Here I determine the share of Ag replaced by Cu at which Ag (hcp) reaches a lattice parameter a of 2.79 Å, within 0.02 Å, by calculation with SevenNet-0 in SevenNet 0.13.0. Only the following settings can be computed: 0, 25, 50, 87.5 and 100 %.

The first run, at 25 %, gives 2.87 Å. Too high. I need a second run to see which way to move, and at 87.5 % I obtain 2.62 Å. A linear estimate from the last two runs puts the target at about 45 %. I use the nearest setting, 50 %, and obtain 2.79 Å. This is within the tolerance, so the search ends here after three runs.